## Finding a target effective hole mass among crystals that contain manganese

Goal: an effective hole mass of 2.78 mₑ, within 0.09 mₑ. Candidates: 9 crystals that contain manganese. Method: PBE in VASP, one candidate per run. The table lists the band gap for each candidate. These values come from earlier calculations.

```
candidate    structure  band gap (eV)
MnZnCd2S4           Cm           0.76
MnZnCd2Se4          Cm           0.34
MnZn5Te4Se2         Cm           0.88
MnZnCd2Te4          Cm           0.59
Na2MnCl4          Pbam           2.07
Ba3SrMn4O12      P-3m1           0.54
MnCd5Te4Se2         Cm           0.45
MnAl2Te4         I-42m           0.74
K4MnZnTe4         I222           1.46
```

Earlier results for crystals that contain manganese give a useful rule. A larger band gap mostly comes with a larger effective hole mass. So the band gap guides the choice.

For MnZnCd2Te4, the first candidate, the effective hole mass is 0.16 mₑ.

Since the result is too low, we choose a crystal with a larger band gap. This is Na2MnCl4, at 2.07 eV. Its result is 2.76 mₑ.

This is the crystal we wanted. It took two runs.